**Finding the share of Si replaced by Ge at which Si2SnC3 (P3m1) reaches a wanted density**

This search targets a density of 5.87 g/cm³ (within 0.07 g/cm³) for Si2SnC3 (P3m1), varying the share of Si replaced by Ge. All runs use SevenNet-0 in SevenNet. Runs can be performed at 0, 16.7, 50, 83.3 and 100 %, but not at any intermediate setting.

Starting at 50 %, we obtain 5.41 g/cm³.

Too low so far. To see which way to move, we add a run at 83.3 %, giving 5.86 g/cm³.

This is within the tolerance, so the search ends here after two runs.